We seek the strain along [001] under uniaxial stress at which the band gap of SiGeSn2O8 (Cmmm) reaches 3.216 eV within 0.020 eV, using calculations with HSE06@PBE in GPAW 26.7.0. The calculations use structures previously relaxed with PBEsol. Runs exist for -2.4, -1.2, 0, +1.2 and +2.4 % and for no other setting.

We start at 0 %, which gives 3.283 eV. The result is above the target. To find the direction, a second run is made at −2.4 %, which gives 3.440 eV. A straight line through the last two runs reaches the target at about +1.0 %. The nearest available setting, +1.2 %, gives 3.204 eV. This is within tolerance of the target, and the search ends.